**Selection by ionisation energy among films with (11-20) faces**

Among 10 films with (11-20) faces, a crystal with an ionisation energy of 6.2 eV is sought, within a tolerance of 0.1 eV. Each candidate is calculated in turn, with TASK in VASP 6.6.1. The structures used here are those obtained from a relaxation with HSE06. For each candidate, the band gap is available from earlier work and is summarised here.

```
candidate,crystal structure,film,band gap (eV)
MgTe(11-20),NiAs type,8.4 Å,3.86
SrMg2As2(11-20),P-3m1,17.6 Å,2.64
GaSiO3(11-20),P-31m,9.4 Å,4.97
BaMg2As2(11-20),P-3m1,13.4 Å,2.45
ZnAlAsSe(11-20),R3m,4.0 Å,3.69
MgS(11-20),wurtzite,14.1 Å,5.89
AlCdAsSe(11-20),R3m,4.1 Å,3.47
In2O3(11-20),R-3c,11.0 Å,1.87
MgSnPbSe3(11-20),P3m1,4.1 Å,3.12
SrGeTeO6(11-20),P312,10.2 Å,3.20
```

Among films with (11-20) faces, a larger band gap has in earlier results mostly gone with a higher ionisation energy, and the selection is made accordingly.

The first calculation, for MgSnPbSe3(11-20), yielded 5.2 eV.

The value lies below the target. The next calculation was for MgTe(11-20), which has a larger band gap (3.86 eV), and the result was 6.2 eV.

The result matches the target of 6.2 eV, so this is the crystal that was looked for. The search took two runs.